The task was to identify which of 12 crystals of space group C2 has a maximum zone-centre phonon frequency without LO shift of 319 cm⁻¹ within 30 cm⁻¹. The maximum zone-centre phonon frequency without LO shift was computed successively for individual candidates with PET-OMat-S+D3(BJ) in UPET. The following table gives the mean nearest-neighbour distance of the candidates, taken from earlier calculations.

```
candidate   mean nearest-neighbour distance (Å)
Ga2Cu2Se3S                                 2.33
Hf3Si3P8                                   2.34
In5As3P2                                   2.58
Na4SiCS6                                   2.20
Hg6TeS5                                    2.58
TaNbP2                                     2.51
TaNbN2                                     2.21
Li4SiCS6                                   2.06
ZnIn4CdSe8                                 2.57
Ga2In3P5                                   2.42
Te5Se                                      2.79
AlB5P3N3                                   1.61
```

For crystals of space group C2, earlier results indicate that the maximum zone-centre phonon frequency without LO shift is mostly lower where the mean nearest-neighbour distance is larger. The search made use of this relation.

The first candidate, AlB5P3N3, gives a maximum zone-centre phonon frequency without LO shift of 1273 cm⁻¹. To lower the result, we selected a crystal with a larger mean nearest-neighbour distance: Ga2In3P5, at 2.42 Å. Its calculation yields 365 cm⁻¹. A straight line through the two most recent results meets the target at a mean nearest-neighbour distance near 2.46 Å. The nearest remaining candidate, TaNbP2 with 2.51 Å, gives 422 cm⁻¹. The result for TaNbP2 runs counter to the rule of thumb, and the mean nearest-neighbour distance therefore cannot be the only consideration. As the result exceeds the target, we turned to a crystal with a larger mean nearest-neighbour distance, namely In5As3P2 (2.58 Å), which yields 316 cm⁻¹. This crystal thus satisfies the target of 319 cm⁻¹ within the tolerance and is the one sought.